Selecting from crystals that contain aluminium by formation energy

The aim is to find, among 13 crystals that contain aluminium, one with a formation energy of −0.64 eV/atom (tolerance 0.08 eV/atom). Each candidate is calculated in turn with PBE in VASP. Candidates and their mean atomic mass, known beforehand:

```
candidate,structure,mean atomic mass (u)
AlCo2Ag2P,P3m1,65.3
Al6CoNi2,P-3m1,37.6
Li4AlGa3O8,P-3m1,24.5
Al4AsP3,I2_12_12_1,34.5
AlW,Cmmm,105.4
Al2Ga3Sb3P2,R3m,69.0
Al5CuAg,P-6m2,43.8
AlInBN3,Cm,32.4
TiAl3N4,P-43m,23.1
Al3InO6,R-3,29.2
AlCo8Mo3,R3m,65.5
GaAlP2,R3m,39.7
BaZrAl4Si2Ge2,P2/m,53.8
```

The choice is guided by earlier results for crystals that contain aluminium: where the mean atomic mass is higher, the formation energy is mostly higher. First up is AlCo2Ag2P: −0.03 eV/atom. Since the value is too high, we pick Al5CuAg with its lower mean atomic mass (43.8 u) and obtain −0.02 eV/atom. Al5CuAg took the value further from the target despite its mean atomic mass, so the rule of thumb has limits here. We continue. Since the value is too high, we pick Li4AlGa3O8 with its lower mean atomic mass (24.5 u) and obtain −1.97 eV/atom. A linear estimate from the last two results points to a mean atomic mass near 37.7 u, so we take Al6CoNi2 (37.6 u), the nearest remaining, and get −0.40 eV/atom. From a straight line through the last two points, the mean atomic mass should be near 35.6 u. We choose Al4AsP3, with 34.5 u, and obtain −0.59 eV/atom. The target, −0.64 eV/atom, is met within tolerance, so the search ends with this crystal after five runs.